Target: a linear thermal expansion coefficient at 300 K of 5.7 ×10⁻⁶/K, within 0.4 ×10⁻⁶/K. Candidates: 12 elemental crystals. Each is calculated in turn with PBEsol, using Quantum ESPRESSO 7.5. Each candidate's bulk modulus, as found in earlier calculations, is given in the table.

```
candidate  structure  bulk modulus (GPa)
Pd               fcc               208.4
Au          P6_3/mmc               176.9
Be               hcp               125.4
Pt               fcc               292.5
Ag               fcc               118.8
Sr               hcp                12.0
Ru               hcp               349.2
Nb             Fd-3m               181.7
Ag          P6_3/mmc               120.8
Au               fcc               177.9
Ti               hcp               119.9
Ag               hcp               118.3
```

Guide: among elemental crystals, earlier results link a higher bulk modulus with a smaller linear thermal expansion coefficient at 300 K in most cases.

The first candidate is Be. Its linear thermal expansion coefficient at 300 K comes out as 10.1 ×10⁻⁶/K. The result is above the target. A higher bulk modulus is needed, so Pd (208.4 GPa) comes next and gives 10.4 ×10⁻⁶/K. Pd does not follow the guide, as its result moved away from the target. So more than bulk modulus matters, and the search continues. Since the value is too high, the next candidate has a higher bulk modulus: Pt, with 292.5 GPa. Result: 8.2 ×10⁻⁶/K. To lower the result, the next crystal has a higher bulk modulus: Ru, 349.2 GPa, giving 5.8 ×10⁻⁶/K. This matches the target of 5.7 ×10⁻⁶/K, so this crystal is the one sought. The search ends after four runs.